The question is which biaxial strain in the (100) plane gives Si2GeN4 (P2_1/m) a strain normal to the plane of 1.83 %, allowing 0.20 %. It is settled by PBEsol calculations in VASP 6.6.1. Calculations are available only at the following settings: -2.4, -1.2, +1.2 and +2.4 %.

The search begins at +2.4 %, with a result of -1.84 %. Given that a crystal that is stretched in a plane usually gets thinner across it, and that the present result is too low, the search continues with +1.2 %. The value there is -0.92 %. A straight line through the last two runs reaches the target at about -2.4 %. The nearest available setting is -2.4 %, which gives 1.84 %. The search is complete after three runs, since the result lies within the tolerance.

For reference, the runs appear here in the order in which they were made.

```
strain (%)  normal strain (%)
2.4                     -1.84
1.2                     -0.92
-2.4                     1.84
```